There are 17 crystals that contain caesium to choose from. The aim is a mean nearest-neighbour distance of 3.23 Å, within 0.05 Å. Candidates are calculated one after the other with r2SCAN in the unnamed plane-wave code. Below, the candidates appear with their known mean atomic mass.

| candidate | structure | mean atomic mass (u) |
|---|---|---|
| CsTeO4 | I4_1/amd | 54.08 |
| Cs2Sn2O3 | R-3m | 78.75 |
| Cs2Rb3KBr6 | Cmmm | 86.73 |
| Cs2O | R-3m | 93.94 |
| Cs3Bi2Br9 | P-3m1 | 109.70 |
| Cs2AuPCl6 | P4/mmm | 70.65 |
| Cs2OsBr6 | Fm-3m | 103.94 |
| Cs6InAs3 | P2_1/m | 113.70 |
| Cs2ScInBr6 | Fm-3m | 90.50 |
| CsSN | Amm2 | 59.66 |
| Cs3TlSn2Cl12 | P-4m2 | 70.33 |
| CsBaBr3 | Pnma | 101.99 |
| Cs4CdAsP | R3m | 107.14 |
| Cs2O | P6_3/mmc | 93.94 |
| Cs2NaCoF6 | R-3m | 46.17 |
| CsCdF3 | cubic perovskite | 60.46 |
| Cs2BrF | R-3m | 91.18 |

Among crystals that contain caesium, a higher mean atomic mass mostly goes with a larger mean nearest-neighbour distance. We use this to guide the search.

A first calculation, for Cs4CdAsP, gives a mean nearest-neighbour distance of 3.13 Å. This is too low. The next candidate should have a higher mean atomic mass. We take Cs6InAs3, with a mean atomic mass of 113.70 u. It gives 3.26 Å. With this result the target is met. The search ends here.